# Finding a chosen change in volume per atom among point defects in crystals that contain nitrogen

Here the question is which of 11 point defects in crystals that contain nitrogen gives a change in volume per atom of 2.4 %. A deviation of 0.2 % is allowed. The change in volume per atom is calculated candidate by candidate, using PET-OMAD-S in UPET.

Earlier calculations give the distance to the site's neighbours of each candidate. The table lists them.

```
candidate,crystal structure,defect,mean distance to neighbours (Å)
NbMoN2,Pmm2,12.5% Sb,2.36
NbMo2CN2,P-6m2,"B-doped, cell of 24 atoms",2.20
Sc3AlN4,R-3m,8.33% Cd,2.32
WMo3N4,P-6m2,"O-doped, cell of 32 atoms",2.24
YScIn2N4,Cm,25% Pb,2.44
Hf2CN,C2,"Se-doped, cell of 36 atoms",2.50
Hf4NbN5,R-3m,25% Ta,2.21
GaIn3N4,Pm,"Si-doped, cell of 32 atoms",1.81
Sc2AlN3,Immm,"Ti-doped, cell of 30 atoms",2.12
Zr2CN,P-6m2,"P-doped, cell of 32 atoms",2.54
ScAlN2,R-3m,"Si-doped, cell of 28 atoms",1.99
```

Among point defects in crystals that contain nitrogen, a larger distance to the site's neighbours mostly goes with a larger change in volume per atom. Earlier results show this. We use it to pick the next candidate.

1. The first candidate is O-doped WMo3N4. Its change in volume per atom comes out at 0.4 %.
2. That is too low. So the next crystal should have a larger distance to the site's neighbours. The choice is YScIn2N4 with 25% Pb, with a distance to the site's neighbours of 2.44 Å. It gives 2.8 %.
3. A linear estimate from the last two results gives a distance to the site's neighbours of about 2.41 Å. NbMoN2 with 12.5% Sb is nearest among those left. Its distance to the site's neighbours is 2.36 Å, and it gives 2.4 %.

That is close enough to 2.4 %. So this crystal is the answer. It took three runs.